**Solution: choosing the pressure that gives Zn4TeSe3 (P-43m) its wanted maximum zone-centre phonon frequency without LO shift**

For Zn4TeSe3 (P-43m), find the pressure at which the maximum zone-centre phonon frequency without LO shift comes to 203.86 cm⁻¹ within 2.00 cm⁻¹. Each run is a calculation with PBE in VASP 6.6.1. The setting must be one of 0, 2, 4 and 8 GPa, as no other runs are possible.

Run one is made at 0 GPa and gives 195.55 cm⁻¹. Result of the first run: too low, at an extreme setting. That leaves the settings on one side only. Next: 4 GPa, which gives 217.30 cm⁻¹. Next comes 2 GPa, the available setting nearest to 1.5 GPa, where a straight line through the last two runs reaches the target. It gives 204.67 cm⁻¹. That result is close enough to the target of 203.86 cm⁻¹, and the search stops after three runs.

For reference, here are all the runs in the sequence in which they were made.

| pressure (GPa) | max. phonon at Γ, no LO shift (cm⁻¹) |
|---|---|
| 0 | 195.55 |
| 4 | 217.30 |
| 2 | 204.67 |